### Locating the biaxial strain in the (001) plane at which BaSrRuO4 (I4mm) attains a prescribed density of states near the Fermi level

We ask what biaxial strain in the (001) plane brings the density of states near the Fermi level of BaSrRuO4 (I4mm) to 0.420 states/eV per atom, allowing a deviation of 0.006 states/eV per atom. The answer is sought through calculations with PBE in VASP. The geometries on which these values rest were obtained earlier by relaxation with PBEsol. At our disposal are runs at the settings -4.5, -3, -1.5 and 0 % and at no others, and it is within this set that the answer has to be found.

The search opens with a run at 0 %, which gives 0.492 states/eV per atom. The search began at an end of the available settings, where the result proved too high. With every remaining option on the opposite side, the natural next step was -1.5 %, and it produced 0.472 states/eV per atom. Drawing a straight line through the last two points, one expects the target near -5.4 %. The run at -4.5 %, the nearest setting to this, yields 0.380 states/eV per atom. A straight line through the last two runs reaches the target at about -3.2 %. The nearest available setting is -3 %, which gives 0.423 states/eV per atom. This lies within the tolerance, and the search ends here.